## Control of the minimum direct gap of SnSe2 (CdI2 type) by number of layers

At which number of layers does the minimum direct gap of SnSe2 (CdI2 type) reach 1.12 eV, within 0.01 eV? We answer this with PBE+D3 calculations in GPAW 26.7.0. Geometries come from an earlier relaxation with PBE+D3(BJ). The accessible settings are restricted to 1, 2, 3 and 5 layers.

The run at 5 layers returns 0.84 eV. Since the first run used an end setting and fell short, the remaining candidates lie on one side only. The next run, at 3 layers, gives 0.93 eV. The last step did not go far enough. The next run, at 2 layers, gives 0.94 eV. The step went the right way but not far enough, so 1 layer follows. It gives 1.12 eV. This satisfies the tolerance, and the search is complete after four runs.